This section reports on a search among 13 crystals that contain gallium for one with a band gap of 2.2 eV, with a tolerance of 0.1 eV. Each candidate is calculated in turn with HSE06@PBE in GPAW. The structures used here were relaxed beforehand with PBE+D3(BJ).

The search can draw on the mean atomic mass, which is known for each candidate and listed below.

```
candidate             mean atomic mass (u)
GaCl3 (C2/m)                            44
Ga3In9Te2Se9S (P31m)                    93
Ga3AlN4 (P-6m2)                         37
Ga6In6TeSe9S2 (P31m)                    84
Ga4Te2SeS (Pm)                          81
Ga3In9TeSe6S5 (P31m)                    84
Al4Ga2Tl6Se9S3 (Cm)                     95
GaTlS2 (P3m1)                           85
Ga2B4P3N3 (Amm2)                        26
GaInSeS (P6_3mc)                        74
Al3GaB4N8 (Pmm2)                        19
Ga4PN3 (P-6m2)                          44
GaSBr (Pmmn)                            61
```

For crystals that contain gallium, a higher mean atomic mass has mostly been accompanied by a smaller band gap in earlier results. This relation is used to direct the search. The search started from GaTlS2, for which the calculated band gap is 1.0 eV. As the value is too low, the search moved to a lower mean atomic mass, taking GaSBr (61 u). The outcome was 2.2 eV. The result matches the target of 2.2 eV, so this is the crystal that was looked for.